### The lattice parameter b of Ta2PdSe3S3 (single layer) as a function of share of S replaced by Te

The question is at which share of S replaced by Te the lattice parameter b of Ta2PdSe3S3 (single layer) reaches 18.7389 Å, within 0.0500 Å. Calculations with PBE in Quantum ESPRESSO answer it. Calculations are available only at 0, 33.3, 66.7 and 100 %, so the answer must be chosen from these settings.

In the first run, at 66.7 %, the value obtained is 19.4433 Å. This is too high, and one run does not show which way to go, so a second run follows at 100 %. It gives 19.6949 Å. The last step went the wrong way, so the next run is on the other side, at 33.3 %. It gives 19.1391 Å. The change was in the right direction yet fell short, and 0 % is tried next, with 18.7618 Å as the result. The target of 18.7389 Å is thereby reached within the tolerance, after four runs in total.